**Matching a target effective hole mass within crystals that contain boron**

Which of 10 crystals that contain boron has an effective hole mass of 0.674 mₑ, within 0.020 mₑ? You calculate the effective hole mass for one candidate at a time with rev-vdW-DF2 in VASP.

The following table shows, for each candidate, the minimum direct gap that earlier calculations report.

| candidate | structure | minimum direct gap (eV) |
|---|---|---|
| GaBS2 | P-6m2 | 2.430 |
| GaB3AsN3 | Cm | 0.424 |
| YAlBN3 | Cmcm | 1.612 |
| InBN2 | Pmmn | 0.560 |
| GaB3P2N2 | R3m | 1.082 |
| GaInBN3 | Cmcm | 0.709 |
| Al2B3PN4 | Cm | 1.235 |
| B4AsN3 | P-6m2 | 0.315 |
| Ga2B2AsN3 | Pmm2 | 1.477 |
| Al2B2AsN3 | Pmm2 | 1.397 |

The choice follows a trend from earlier results for crystals that contain boron. Where the minimum direct gap is larger, the effective hole mass is mostly larger as well. You start with InBN2, which gives 0.298 mₑ. The value is too low. Next is Al2B3PN4, whose minimum direct gap of 1.235 eV is larger, and the result is 0.406 mₑ. The result lies below the target. You move to a larger minimum direct gap and pick YAlBN3 (1.612 eV), which yields 0.894 mₑ. The last two points suggest, on a straight line, a minimum direct gap of roughly 1.442 eV. Among the remaining crystals Ga2B2AsN3 is closest, at 1.477 eV. Its result is 1.190 mₑ. With Ga2B2AsN3, the value moves the wrong way. The minimum direct gap does not tell the whole story, so you keep searching. Since the value exceeds the target, Al2B2AsN3 comes next, with a smaller minimum direct gap of 1.397 eV. It gives 0.671 mₑ. The value is close enough to 0.674 mₑ, so this crystal is the answer.